I looked for a crystal with a formation energy of −1.272 eV/atom, within 0.100 eV/atom, among 15 crystals that contain aluminium, working through them one at a time with rSCAN in VASP. From earlier calculations, the volume per atom of each candidate is already known, as the table below shows.

\begin{tabular}{lrr}
\hline
candidate & structure & volume per atom (Å³) \\
\hline
KAlSnO4 & P31c & 17.3 \\
AlGaSbAs & R3m & 26.1 \\
AlMoN2 & P3m1 & 11.1 \\
AlSbO4 & P3\_221 & 15.3 \\
Al2Si2O7 & Fd-3m & 8.2 \\
KAlSiO4 & P31c & 14.3 \\
LaYAl2O6 & P4/mmm & 10.4 \\
Al3InO4 & Amm2 & 13.9 \\
Al2Cu & antifluorite & 15.7 \\
AlSb & zinc blende & 29.5 \\
NbAl5 & P6\_322 & 16.0 \\
Al4AsP3 & Pm-3m & 16.5 \\
Al3Pb & Cu3Au type & 21.0 \\
AlPb3 & Cu3Au type & 28.5 \\
ScAl2InN4 & P3m1 & 12.6 \\
\hline
\end{tabular}

Among crystals that contain aluminium, a larger volume per atom has mostly gone with a higher formation energy in earlier results, which helped decide which candidate to try.

1. The search began with Al4AsP3, at −0.355 eV/atom.
2. Being too high, the result pointed to a crystal with a smaller volume per atom. That was ScAl2InN4, at 12.6 Å³, with a result of −1.242 eV/atom.

That matches −1.272 eV/atom, so this crystal is the one the search was after.